The task is to find the share of Mo replaced by Nb at which MoS2 (P6_3/mmc) has a mean nearest-neighbour distance of 2.4529 Å, to within 0.0030 Å. The mean nearest-neighbour distance is calculated with rVV10 in the unnamed code. The available settings are 0, 25, 50, 75 and 100 %, and no other values can be run.

We start at 100 %. The result is 2.5039 Å. Next comes 50 %, which gives 2.4534 Å. It is chosen because the first run, made at the extreme setting, gave a value that was too high, so only settings on the opposite side are left to try. This is within the tolerance of the target, so the search ends here.